For CdSe (zinc blende), the aim was to find the share of Se replaced by S at which the volume per atom came to 25.398 Å³, to within 0.200 Å³. This was done by calculations with PBE+D3, using CP2K 2026.2. Only the settings 0, 25, 50, 75 and 100 % were open to calculation.

At 25 %, the first calculation yielded 27.931 Å³. As the result lay above the target and the direction was not yet known, a second run was made at 0 %. This gave 28.832 Å³. A straight line through the last two runs reached the target at about 95 %. The nearest available setting was 100 %, which gave 25.369 Å³. The result was therefore close enough to the target of 25.398 Å³, and no further runs were made.